# Which biaxial strain in the (001) plane gives GeSnO2 (P4/nmm) the wanted minimum direct gap

The task is to find the biaxial strain in the (001) plane that gives GeSnO2 (P4/nmm) a minimum direct gap of 1.881 eV within 0.010 eV. Each run is an rVV10 calculation in the unnamed code. The set of possible settings is fixed: -1.5, -0.75, 0, +0.75 and +1.5 %.

At −0.75 %, the first calculation gives 2.026 eV. The value is above the target. With a single point the direction is unknown, so I tried −1.5 % next, which gives 2.078 eV. The straight line through the two most recent points crosses the target at about +1.34 %. Running at +1.5 %, the nearest option, gives 1.887 eV. The value is acceptably close to 1.881 eV, so no further runs are needed.